The question was at which share of Ta replaced by Nb the lattice parameter a of Ta (bcc) reaches 3.2815 Å, to within 0.0007 Å. I've tried to answer it with PBEsol calculations in GPAW 26.7.0. The set-up only allows runs at 0, 25, 50, 75 and 100 %, so I can't check any intermediate values.

I started at 50 %, which gave 3.2762 Å. Too low, then, though from one point there's no telling which way to go. I therefore did a second run at 75 %, which came out at 3.2729 Å. A straight line through the last two runs reaches the target at about 10 %. The nearest available setting is 0 %, which gave 3.2832 Å. Since the target falls between what 0 % and 50 % gave, I did a run at 25 %, which lies between the two, and got 3.2795 Å. None of the available settings gets within the tolerance. The target of 3.2815 Å sits between the results for 0 % and 25 %, adjacent settings, and the better of them is 0 % with 3.2832 Å. A linear interpolation suggests the target would be reached at about 11 %.